Our candidates are 12 crystals that contain gallium. The goal is a minimum direct gap of 3.1 eV, within 0.1 eV. Each calculation uses HSEsol in the unnamed plane-wave code and covers one crystal. The crystal structures were relaxed beforehand with a different method, PBE.

For each candidate we already know the mean atomic mass. The table lists it.

\begin{tabular}{lr}
\hline
candidate & mean atomic mass (u) \\
\hline
Sc3GaN4 (I4/mmm) & 32.6 \\
YSc2Ga2N5 (R3m) & 38.8 \\
AlGaIn2O6 (R3) & 42.2 \\
GaInCu2O4 (P-3m1) & 47.0 \\
Ga2HgS4 (P-42m) & 66.9 \\
Sc2AlGaO6 (R3) & 28.3 \\
AlGa4N5 (I-4m2) & 37.6 \\
ScGaO3 (Cm) & 32.5 \\
Ga3In2N5 (R-3m) & 50.9 \\
YGa2InN4 (Cm) & 49.9 \\
ScAlGaN3 (C2/c) & 30.6 \\
GaInCdO4 (R3m) & 51.6 \\
\hline
\end{tabular}

Earlier results for crystals that contain gallium show that those with a higher mean atomic mass mostly have a smaller minimum direct gap. We use this to guide the choice.

First candidate: Ga3In2N5. Its minimum direct gap is 1.8 eV.

The result is too low. We move to a lower mean atomic mass and take YSc2Ga2N5 (38.8 u). It gives 2.5 eV.

Using a straight line through the last two results, we aim for a mean atomic mass near 28.4 u. The best match left is Sc2AlGaO6, at 28.3 u. It gives 6.1 eV.

A linear estimate through the last two points gives a mean atomic mass of about 37.0 u. Among the remaining crystals, AlGa4N5 is nearest (37.6 u). We get 3.1 eV.

So the search ends here, after four runs. This is the crystal we wanted.